### Finding the pressure that gives SO2 (Aea2) a set band gap

Which pressure gives SO2 (Aea2) a band gap of 4.097 eV, within 0.050 eV? Each run is an HSE12s calculation in VASP 6.6.1. Before the calculations, each structure was relaxed using HSE06+D3. The available settings are 0, 1.5, 3 and 6 GPa, and no runs can be made at other values.

The first run, at 0 GPa, gives 4.728 eV.

First run at an extreme setting: the value is too high. All remaining settings lie on one side of it. Next is 3 GPa, with a result of 4.102 eV.

That is near enough to 4.097 eV, so the search ends after two runs.